### Shear strain ε_xy required for a specified shortest interatomic distance in HfO2 (fluorite)

At which shear strain ε_xy does the shortest interatomic distance of HfO2 (fluorite) come to 2.198 Å, within 0.001 Å? Calculations with PBE in the unnamed plane-wave code answer this. Runs are available only at the following settings: 0, +0.29, +0.57, +0.86, +1.14, +1.43, +1.71 and +2 %.

At 0 %, the first result is 2.207 Å.

Result of the first run, made at an extreme setting: too high. This leaves settings on one side only. +0.86 % is run next and gives 2.198 Å.

The target of 2.198 Å is met within tolerance, and the search stops here.